Sr2ZrTiO6 (P4/mmm): pressure required for a target mean nearest-neighbour distance

We seek the pressure at which the mean nearest-neighbour distance of Sr2ZrTiO6 (P4/mmm) reaches 2.123 Å within 0.003 Å, using calculations with PBE in ABINIT. Computations were restricted to 0, 5, 10 and 15 GPa.

We start at 0 GPa, which gives 2.164 Å. The result is too high. It is known that pressure usually brings the atoms closer together, which points to 10 GPa. The run at 10 GPa gives 2.124 Å. The target of 2.123 Å is thus met within tolerance, after two runs.